Here we search 10 crystals that contain iron for a density of states near the Fermi level of 0.654 states/eV per atom. The tolerance is 0.010 states/eV per atom. We calculate one candidate after the other with PBEsol in GPAW 26.7.0.

The table below gives the known mean atomic mass of each candidate.

```json
[
  {"candidate": "Fe7Pt", "structure": "Cmmm", "mean atomic mass (u)": 73},
  {"candidate": "Fe2NF", "structure": "R3m", "mean atomic mass (u)": 36},
  {"candidate": "MgFeO2", "structure": "R-3m", "mean atomic mass (u)": 28},
  {"candidate": "CdFeNiPb", "structure": "P4mm", "mean atomic mass (u)": 109},
  {"candidate": "FeCo2Pd", "structure": "I4/mmm", "mean atomic mass (u)": 70},
  {"candidate": "FeRu", "structure": "Fd-3m", "mean atomic mass (u)": 78},
  {"candidate": "CrFeSi2", "structure": "P2_1", "mean atomic mass (u)": 41},
  {"candidate": "Fe6CoNi2Pd", "structure": "P4mm", "mean atomic mass (u)": 62},
  {"candidate": "Fe2CoNi5", "structure": "Pmmm", "mean atomic mass (u)": 58},
  {"candidate": "FeCoPd", "structure": "I4mm", "mean atomic mass (u)": 74}
]
```

We can lean on earlier results for crystals that contain iron. In those, crystals with a higher mean atomic mass mostly had a higher density of states near the Fermi level. The choice follows this trend. Our first calculation is for CrFeSi2. It gives 0.915 states/eV per atom. We are above the target. So we look for a lower mean atomic mass. MgFeO2, at 28 u, gives 0.406 states/eV per atom. A linear estimate through the last two points gives a mean atomic mass of about 34 u. Among the remaining crystals, Fe2NF is nearest (36 u). We get 0.659 states/eV per atom. This is the crystal we were looking for.